## Searching crystals that contain fluorine for a given elastic constant C12

Out of 13 crystals that contain fluorine, which one has an elastic constant C12 of 26.20 GPa, to within 3.00 GPa? I calculated the candidates one by one with LDA in Quantum ESPRESSO 7.5. Here is the volume per atom for each candidate, taken from earlier calculations:

\begin{tabular}{lrr}
\hline
candidate & structure & volume per atom (Å³) \\
\hline
CdF2 & fluorite & 12.5 \\
CaF2 & fluorite & 12.6 \\
BaHF & half-Heusler & 18.9 \\
KF & rock salt & 17.1 \\
CsGaF4 & I-4m2 & 17.8 \\
RbF & rock salt & 20.4 \\
HgF2 & fluorite & 13.6 \\
RbAgF3 & cubic perovskite & 15.5 \\
RbGaF4 & I-4m2 & 15.8 \\
AgF & rock salt & 13.7 \\
LiF & rock salt & 7.4 \\
BaGaO2F & P4/mmm & 12.4 \\
Sr2CaF6 & P-3m1 & 14.3 \\
\hline
\end{tabular}

Earlier results for crystals that contain fluorine suggest that a larger volume per atom usually goes with a lower elastic constant C12, and we use that to guide the choice.

I started with HgF2, whose elastic constant C12 comes out as 94.00 GPa.

This is too high. Going to a larger volume per atom leads to BaHF, at 18.9 Å³, which gives 37.49 GPa.

The linear estimate from the last two results is a volume per atom of roughly 20.0 Å³. RbF, with 20.4 Å³, is the closest of those left, and its result is 16.26 GPa.

To sum up the three runs: the results and the search rule point to a volume per atom somewhere between 18.9 Å³ and 20.4 Å³ for the crystal we want. Looking through the candidates not yet tried, none has a volume per atom in that interval. The best result so far remains 16.26 GPa, for RbF.